Search among crystals of space group Amm2 that contain sulfur for a chosen formation energy

Which of 8 crystals of space group Amm2 that contain sulfur has a formation energy of -0.374 eV/atom, within 0.010 eV/atom? The formation energy is calculated for one candidate at a time with rev-vdW-DF2 in Quantum ESPRESSO. Below is the volume per atom for every candidate. These values were calculated earlier.

<table>
<tr><th>candidate</th><th>volume per atom (Å³)</th></tr>
<tr><td>ZnCdSeS</td><td>20.829</td></tr>
<tr><td>Sn2SeS</td><td>25.546</td></tr>
<tr><td>Pb8Se7S</td><td>29.025</td></tr>
<tr><td>Cd2SeS</td><td>23.090</td></tr>
<tr><td>Pb2SeS</td><td>27.212</td></tr>
<tr><td>ZnGeSeS</td><td>20.256</td></tr>
<tr><td>Hg2SeS</td><td>23.691</td></tr>
<tr><td>HgPbS2</td><td>24.747</td></tr>
</table>

Earlier results for crystals of space group Amm2 that contain sulfur show that a larger volume per atom mostly goes with a lower formation energy. This guides the choice of candidates. The search starts with Cd2SeS. The result is -0.433 eV/atom. Below the target. The search turns to ZnCdSeS, whose volume per atom is 20.829 Å³, a smaller value. Its result is -0.385 eV/atom. The last two points, joined by a straight line, reach the target near a volume per atom of 20.311 Å³. ZnGeSeS is the nearest candidate left (20.256 Å³). It gives -0.268 eV/atom. Search closed without a match after three runs. The results so far and the search rule put the wanted volume per atom between 20.256 Å³ and 20.829 Å³. No untried candidate has a volume per atom in that interval. The closest result was that of ZnCdSeS, at -0.385 eV/atom.